# Screening crystals that contain silicon for a specified maximum zone-centre phonon frequency without LO shift

Which of 11 crystals that contain silicon has a maximum zone-centre phonon frequency without LO shift of 838 cm⁻¹, within 20 cm⁻¹? To find out, the maximum zone-centre phonon frequency without LO shift was calculated for one candidate after another with GFN1-xTB in tblite 0.8.0. Values of the volume per atom from earlier calculations are available for all the candidates and are listed in the table.

| candidate | structure | volume per atom (Å³) |
|---|---|---|
| Si7Ge3 | R3m | 22.573 |
| Si5Ge2SnC4 | P3m1 | 15.056 |
| HfSi5Ge2C4 | Pmm2 | 15.090 |
| SiGe5 | P-62m | 23.897 |
| ZrSi5N8 | F-43m | 9.638 |
| Si3Sn5 | P-43m | 28.937 |
| Si6Ge7Sn | R3 | 23.641 |
| Si3Ge4Sn | P-4m2 | 24.184 |
| Si3Ge4Sn | Pmm2 | 24.103 |
| SiGe7 | Pmm2 | 24.043 |
| Si5SnN8 | F-43m | 9.438 |

The choice of candidates was guided by earlier results for crystals that contain silicon, in which a larger volume per atom is mostly accompanied by a lower maximum zone-centre phonon frequency without LO shift. The first candidate is SiGe5, and its maximum zone-centre phonon frequency without LO shift comes out as 371 cm⁻¹. Since the result is too low, I moved to ZrSi5N8, whose volume per atom is smaller at 9.638 Å³, and this gives 889 cm⁻¹. As this is too high, a crystal with a larger volume per atom was needed, and Si5Ge2SnC4, at 15.056 Å³, gives 826 cm⁻¹. Since this is within the tolerance, the search ended here with the crystal that was being looked for, having needed three runs.